Crystals of four elements: a search by effective hole mass

The task is to find, among 10 crystals of four elements, a crystal whose effective hole mass is 0.37 mₑ within 0.05 mₑ. I run PBE in GPAW for one candidate after another. Before these calculations, I relaxed the crystal structures with a different method, r2SCAN. The table below lists the band gap of each candidate, taken from earlier calculations.

```
candidate           band gap (eV)
Zn2Cd3HgS6 (Cm)              0.94
SnPbCl2F2 (P4mm)             2.58
ScAlTl2F8 (I4/mmm)           4.32
LaLuAl2O6 (Pm)               2.22
CaZrAl2O6 (P4/mmm)           1.79
Zn2Cd3HgTe6 (Cm)             0.43
Mg3Be3Cd2S8 (Cmm2)           2.88
Mg3Zn3Se5S (Cm)              1.71
Zn2Cd3HgSe6 (Cm)             0.37
Mg3ZnCd2Te6 (P31m)           1.34
```

In earlier results for crystals of four elements, the band gap and the effective hole mass mostly rise together: a larger band gap usually means a larger effective hole mass. I let this guide the search.

Starting with LaLuAl2O6, I find 1.73 mₑ. This is too high, so I take a crystal with a smaller band gap next: Zn2Cd3HgTe6, whose band gap is 0.43 eV. It gives 0.13 mₑ. I draw a straight line through the last two points and read off a band gap of about 0.70 eV. Among those left, Zn2Cd3HgS6 (0.94 eV) is nearest, and I get 0.32 mₑ. This is the crystal I was after, which ends the search.